The target is a minimum direct gap of 1.393 eV for K2Zn6O7 (P4_2/mnm), within 0.004 eV, and the setting to find is the biaxial strain in the (001) plane. The runs used r2SCAN in VASP 6.6.1. We can only run the calculations at -2.4, -1.6, -0.8 and 0 %.

Starting at 0 % gives 1.368 eV. With the first run at the limit of the range giving a value that was too low, every remaining setting lies on one side of it. Next in line was -0.8 %, which gave 1.393 eV. At -0.8 % the result, 1.393 eV, meets the target of 1.393 eV. That took two runs.